The goal is a band gap of 0.87 eV, within 0.01 eV, for B2SbAs (R3m), and the setting we vary is the strain along [0001] under uniaxial stress. All runs use r2SCAN in VASP. The geometries were taken from an earlier relaxation with PBEsol. Because runs can only be done at -2, -1, 0, +1 and +2 %, the question has to be settled at one of these settings.

A first run at 0 % comes out at 0.82 eV. This is too low, and a single run does not tell us which way to go, so a second run is made at +2 %. It gives 0.74 eV. Drawing a straight line through the last two results puts the target near -1.3 %, so we run at -1 %, the closest setting available, and get 0.85 eV. From a straight line through the previous two points, the target should lie at roughly -1.5 %. Running at the nearest setting, -2 %, gives 0.87 eV. With that, the result sits within the tolerance of the target, and the search closes after four runs.